The task is set for BN (Fmm2). At which biaxial strain in the (010) plane does its band gap come to 3.28 eV, within 0.02 eV? Calculations with rev-vdW-DF2 in VASP are used to answer this. Only the settings -3, -1.5, 0, +1.5 and +3 % are available for runs.

The first run is made at 0 %. It gives 3.35 eV. The value is too high. Which way to go cannot be told from one run. A second run at -3 % gives 3.51 eV. A straight line through the last two results points to about +1.3 %. The closest available setting, +1.5 %, gives 3.27 eV. The target of 3.28 eV is therefore reached within the tolerance. The search stops here.

A summary of every run is given in the following table, in the order of calculation.

```
strain (%)	band gap (eV)
0	3.35
-3	3.51
1.5	3.27
```